## The band gap of Na2YAuCl6 (Fm-3m) as a function of pressure

Problem: determine the pressure that gives Na2YAuCl6 (Fm-3m) a band gap of 1.766 eV ± 0.008 eV. Method: PBE, as run in FLEUR MaX-R8.1. The setting can take only the values 0, 2, 4 and 6 GPa, and each run uses one of these.

We begin at 6 GPa, which yields 1.688 eV. An extreme setting was used first, and the value it produced is below the target. Because no setting lies further out, the search proceeds inward to 4 GPa, which gives 1.762 eV. The target is reached within the tolerance after two runs, and the search ends here.